SiO2 (rutile): finding the strain along [001] under uniaxial stress that gives the wanted band gap

Question: at which strain along [001] under uniaxial stress does the band gap of SiO2 (rutile) reach 4.672 eV, within 0.010 eV? Calculations with PBE in GPAW 26.7.0 are used to find out. Calculations are limited to 0, +0.75, +1.5 and +2.25 %.

Beginning with 0 %, the value comes out at 4.867 eV. Too high on the first run, which already used an extreme setting. The remaining choices all lie on one side. Trying +0.75 %: 4.771 eV. Straight-line estimate: +1.52 %. The run at +1.5 %, nearest to it, yields 4.676 eV. That is within the tolerance of the target, so the search stops here.